Locating a crystal with a set band gap among crystals that contain gallium

This report covers a search among 15 crystals that contain gallium for a band gap of 1.958 eV within 0.200 eV. Each candidate is calculated separately with PBE in SIESTA 5.4.2. Structures used here come from an earlier relaxation with PBEsol. Values of mean atomic mass, available for all candidates, are given in the following table.

| candidate | structure | mean atomic mass (u) |
|---|---|---|
| Al2Ga2SbAs3 | C2 | 67 |
| GaN | zinc blende | 42 |
| GaAgSe2 | I-42d | 84 |
| GaIn3Se4 | Cmmm | 91 |
| NaGaS2 | I-42d | 39 |
| GaMo2C | P6_3/mmc | 68 |
| Li2AlGaO4 | C2/m | 22 |
| Li2AlGaO4 | Pc | 22 |
| Y2GaInN4 | R3m | 52 |
| Ga2SiGeO7 | Cm | 32 |
| AlGaB2N4 | P3m1 | 22 |
| GaAgSO | P3m1 | 56 |
| Sr2TaGaN4 | P4mm | 60 |
| Sc2AlGaSb4 | P3m1 | 84 |
| ZnGa4CdO8 | F-43m | 42 |

In earlier results for crystals that contain gallium, mean atomic masses and band gaps mostly moved in opposite directions: a higher mean atomic mass, a smaller band gap. This trend guides the selection here. The first candidate is Sr2TaGaN4. Its band gap comes out as 0.823 eV. Below target. The next candidate, ZnGa4CdO8, has a lower mean atomic mass of 42 u and returns 2.086 eV. This crystal meets the target, and no further candidates need to be checked.